Problem: at which pressure does the median optical transition energy of O (P4_2/mnm) reach 17.39 eV, within 0.03 eV? We answer this with calculations using HSE06+D3 in VASP. Runs are possible only at the settings 0, 2, 4, 6 and 8 GPa.

At 0 GPa, the calculation gives 16.93 eV.

A first result below the target at the outermost setting leaves only one direction open. The search therefore turns to 4 GPa and finds 17.38 eV.

The tolerance is met. The search took two runs.